At what strain along [010] under uniaxial stress does GdScO3 (Pnma) attain a volume per atom of 12.845 Å³, to within 0.007 Å³? Calculations with PET-OMat-S in UPET 0.3.1 are used to answer this. Calculations are available only at the following settings: -0.8, 0, +0.8 and +1.6 %.

The first run, at 0 %, gives 12.795 Å³.
The result up to this point is too low. Given that stretching a crystal usually gives it more volume, the setting +0.8 % is examined next. It gives 12.845 Å³.
The result lies within the tolerance, so the search is concluded.